## Pressure required for a given lattice parameter c in GeO2 (rutile)

The pressure at which GeO2 (rutile) attains a lattice parameter c of 2.861 Å, within 0.002 Å, is sought through calculations with PBEsol in VASP. Values exist only at 0, 5, 10 and 15 GPa, with no intermediate settings.

The first run, at 5 GPa, gives 2.877 Å. The value so far is too high. Since pressure usually shortens the lattice parameters, the next run uses 10 GPa, which gives 2.867 Å. A linear estimate places the target at about 13.0 GPa. The run at the nearest setting, 15 GPa, yields 2.857 Å. No available setting reaches the target of 2.861 Å. The neighbouring settings 10 GPa and 15 GPa give results on either side of it, but neither lies within the tolerance. The closest is 15 GPa, with 2.857 Å, and a straight line between the two results reaches the target at about 13.0 GPa.